I tried to determine the pressure at which ScInN2 (R-3m) reaches a basal-plane lattice thermal conductivity at 300 K of 18.0 W/(m K), allowing a deviation of 0.4 W/(m K). All runs were done with PET-MAD-S 1.6 in UPET. Runs were possible only at 0, 2, 4 and 8 GPa, so I had to choose from these values.

I started at 0 GPa and got 16.9 W/(m K).

I began with the extreme setting, but the value it gave was too low. All remaining settings lay on one side of it. With 2 GPa I obtained 18.8 W/(m K).

My search ended without a suitable setting. The target of 18.0 W/(m K) falls between the results of 0 GPa and 2 GPa, and since these are neighbours, there is nothing in between to try. The closest result is 18.8 W/(m K), for 2 GPa. Interpolating linearly, I would expect the target at about 1.2 GPa.